# Selecting one of the crystals of space group Pmm2 that contain silver by its net spin moment per atom

The question is which of the 9 crystals of space group Pmm2 that contain silver reaches a net spin moment per atom of 0.14 μB within 0.02 μB. Each candidate gets its own calculation with PBEsol in GPAW. For each candidate, the density of states near the Fermi level is already known from earlier calculations. The values follow.

```
candidate,DOS within 0.2 eV of the Fermi level (states/eV per atom)
Mn2CuAgP2,0.313
Co2AgIr,1.062
TiAlAg6,0.483
AlCoCu4Ag2,0.706
TiCo2Ag,0.944
CoAg3,0.980
CoCu4Ag3,0.670
Ni2AgAu,1.178
CoCu5AgPt,0.789
```

Earlier results on crystals of space group Pmm2 that contain silver give a trend. Where the density of states near the Fermi level is higher, the net spin moment per atom is mostly larger. The choice of candidate follows it.

CoAg3 goes first and gives 0.43 μB. This is above the target. A candidate with a lower density of states near the Fermi level is needed, and AlCoCu4Ag2 (0.706 states/eV per atom) is chosen. It gives 0.20 μB. The linear estimate from the last two results is a density of states near the Fermi level of about 0.635 states/eV per atom. Among the remaining candidates, CoCu4Ag3 is nearest, with 0.670 states/eV per atom. The result is 0.14 μB. Its value meets the target of 0.14 μB. This is the crystal that was looked for.